We want to find, among 13 crystals that contain cadmium, one with a transverse speed of sound of 1.850 km/s (within 0.050 km/s). Each candidate is calculated in turn using MACE-MPA-0 in MACE 0.3.16. Here is the mean nearest-neighbour distance for each candidate, taken from earlier calculations:

```
candidate           mean nearest-neighbour distance (Å)
Cd2SeS (P4/mmm)                                   2.811
CdHgS2 (P4/mmm)                                   2.774
CdTe (zinc blende)                                2.881
Ca2ZnCdO4 (Cm)                                    2.129
Mg3CdCu8 (P-4m2)                                  2.622
CdHg2Se3 (P3m1)                                   2.710
MgCdS2 (P-3m1)                                    2.672
Cd4SiSnO8 (P2/m)                                  2.059
CdCu2SiSeS3 (Cm)                                  2.276
La2Cd3Pt3 (Amm2)                                  2.924
MnCd3S4 (Pmm2)                                    2.498
ZnCdSb2O7 (Imma)                                  2.040
Ba2CdHgO4 (Pmn2_1)                                2.374
```

In crystals that contain cadmium, the mean nearest-neighbour distance and transverse speed of sound have tended to move in opposite directions in earlier results: a larger mean nearest-neighbour distance mostly means a lower transverse speed of sound. That guides the search.

First up is Mg3CdCu8, and its transverse speed of sound is 2.449 km/s. Since the result is too high, I moved to a crystal with a larger mean nearest-neighbour distance, namely La2Cd3Pt3 (2.924 Å), which gives 1.333 km/s. A linear estimate based on the last two results points to a mean nearest-neighbour distance of around 2.784 Å. I took CdHgS2, whose mean nearest-neighbour distance of 2.774 Å is closest, and got 1.831 km/s. That is within tolerance, so this crystal is the answer to the search.